This search uses PBEsol in GPAW to find out at which pressure the band gap of YScAlN3 (Amm2) comes to 0.32 eV, within 0.01 eV. The available settings are limited to 0, 4, 8 and 12 GPa.

The search opens with a run at 8 GPa. The result is 0.27 eV.

The result falls short of the target. To see which way to go, a second run at 4 GPa follows, giving 0.30 eV.

By a linear estimate from the last two points, the target sits at about 1.3 GPa. The run at 0 GPa, the closest available, gives 0.32 eV.

That is within tolerance of the target, so the search stops here after three runs.

Below is a summary of all runs, in the same order in which they were carried out.

| pressure (GPa) | band gap (eV) |
|---|---|
| 8 | 0.27 |
| 4 | 0.30 |
| 0 | 0.32 |